Calculations with PBEsol in VASP 6.6.1 determine the biaxial strain in the (001) plane at which SiC (rock salt) has a volume per atom of 8.313 Å³, to within 0.020 Å³. Runs are available only at 0, +1, +2 and +3 %.

Run 1 at +2 % yields 8.430 Å³. The last result was too high. Given that stretching a crystal usually gives it more volume, +1 % is chosen next. It yields 8.319 Å³. The result lies within tolerance. Total: two runs.